We search 13 crystals that contain gallium for a band gap of 2.98 eV, within 0.10 eV. Candidates are calculated one by one with HSE06 in VASP 6.6.1. All crystal structures had been relaxed with PBEsol before these calculations. The mean atomic mass is already known for each candidate.

```
candidate             mean atomic mass (u)
LuScGa2O6 (P-3m1)                    45.54
AlGaIn2O6 (P-6m2)                    42.23
Ga2S3 (Cc)                           47.13
ScGaIn2N4 (Cm)                       50.04
Mg2Sc2AlGaO8 (Pm)                    25.94
AlGaTlSb3 (P3m1)                    111.06
GaAl3N4 (P3m1)                       25.84
Al3Ga2In3As6P2 (Pm)                  67.27
GaIn4P5 (Imm2)                       68.39
GaInSbP (I2_12_12_1)                 84.32
Rb4VGaF12 (P-3m1)                    38.36
ScAlGa2N4 (P-42m)                    33.43
Li2AlGaTe4 (I-4)                     77.62
```

A guide for crystals that contain gallium: when the mean atomic mass is higher, the band gap is mostly smaller. Earlier results show this.

The first candidate is GaIn4P5. Its band gap comes out as 1.64 eV. Since the value is too low, the next candidate has a lower mean atomic mass. That is Ga2S3, with 47.13 u. Its result is 3.02 eV. That matches the target of 2.98 eV. The search ends here.